The pressure that gives ZrRu (CsCl type) a chosen mean nearest-neighbour distance

The task is to find a pressure for ZrRu (CsCl type). At that pressure, the mean nearest-neighbour distance should be 2.792 Å, within 0.005 Å. Calculations with PBE in Quantum ESPRESSO 7.5 answer this. The settings at which a calculation may be performed are restricted to 0, 3, 6 and 12 GPa.

Start at 0 GPa. The result is 2.831 Å.

So far the result was too high. It is known that pressure usually brings the atoms closer together. That pointed to 6 GPa as the next setting. The run gave 2.802 Å.

Progress, but not enough. The next run goes further, to 12 GPa. The result is 2.776 Å.

Here the search stops without success. The results for 6 GPa and 12 GPa lie on either side of 2.792 Å. No setting sits between these two. Neither result falls within the tolerance. Of the two, 6 GPa is closer, giving 2.802 Å. A linear estimate places the target near 8.3 GPa.